This search looks for an effective hole mass of 0.40 mₑ, within 0.03 mₑ, among 10 crystals that contain phosphorus. Each candidate is calculated in turn with r2SCAN in VASP. For each candidate, the band gap is known from previous calculations. These values are shown below.

| candidate | band gap (eV) |
|---|---|
| InSiP (R3m) | 1.133 |
| InPS4 (I-4) | 2.895 |
| NaLi2P (Heusler) | 1.954 |
| Ag6SbPSe6 (R3) | 1.083 |
| Ga7As5P2 (R3m) | 1.223 |
| AlPO4 (I-4) | 6.488 |
| B2PN (R3m) | 0.556 |
| AlIn3SbAsP2 (Cm) | 0.583 |
| Al7As6P (R3) | 1.808 |
| AlIn5As3P3 (Cm) | 0.765 |

The choice of candidates follows a trend in earlier results for crystals that contain phosphorus. There, a larger band gap mostly comes with a larger effective hole mass.

AlIn5As3P3 is calculated first. The result is 0.14 mₑ. The value lies below the target, so we move to a larger band gap. InSiP has 1.133 eV and gives 0.24 mₑ. The last two results define a straight line. It meets the target at a band gap of roughly 1.722 eV. We take Al7As6P (1.808 eV), the nearest candidate left, and obtain 0.28 mₑ. Since the value is below the target, we try InPS4, with a larger band gap of 2.895 eV. This gives 0.87 mₑ. Fitting a straight line to the last two results gives a band gap of about 2.029 eV. Of the candidates left, NaLi2P lies closest with 1.954 eV. The calculation returns 0.40 mₑ. The target, 0.40 mₑ, is thus met by this crystal. In total the search took five runs.